The question is at which biaxial strain in the (110) plane the mean nearest-neighbour distance of RbZnF3 (cubic perovskite) reaches 2.2112 Å, within 0.0008 Å. Calculations with PBEsol in VASP 6.6.1 answer it. Runs are available only at -1, 0, +1 and +2 %.

The search starts at 0 %. This gives 2.2256 Å.

The next run uses -1 % and gives 2.2111 Å. This choice follows from the last result, which was too high, and from the fact that stretching a crystal usually moves its atoms apart.

This is within the tolerance. The search ends here.

Between the runs, an interpolation gives -0.99 % as the setting for exactly 2.2112 Å.